The aim was to find the pressure at which the volume per atom of K (bcc) reached 50.0 Å³, within 1.0 Å³. This was determined by calculations with PET-MAD-S 1.6 in UPET. The available settings were limited to 0, 1, 2 and 3 GPa, and no runs were made at other values.

The search began at 0 GPa, where the calculation gave 75.4 Å³. The result up to this point was too high. Because pressure lowers the volume per atom, the setting was changed to 1 GPa. This gave 60.8 Å³. A linear estimate from the last two runs gave about 1.7 GPa, and the calculation was therefore made at 2 GPa, the nearest setting, yielding 53.7 Å³. The last step had gone the right way but not far enough, so the next run was made further on, at 3 GPa. It gave 49.5 Å³. With this value inside the tolerance, the search was complete after four runs.